The task is to find the biaxial strain in the (11-20) plane that brings the density of BN (wurtzite) to 3.499 g/cm³, within 0.010 g/cm³. Each run is a calculation with PBEsol in Quantum ESPRESSO. Runs are possible only at the settings -1.6, -0.8, 0, +0.8 and +1.6 %.

We begin at +0.8 %. The result is 3.452 g/cm³. Physics helps here: stretching a crystal usually lowers its density. The current value is too low. So we move to 0 %. Its result is 3.502 g/cm³. The value matches the target within the tolerance. The search is complete after two runs.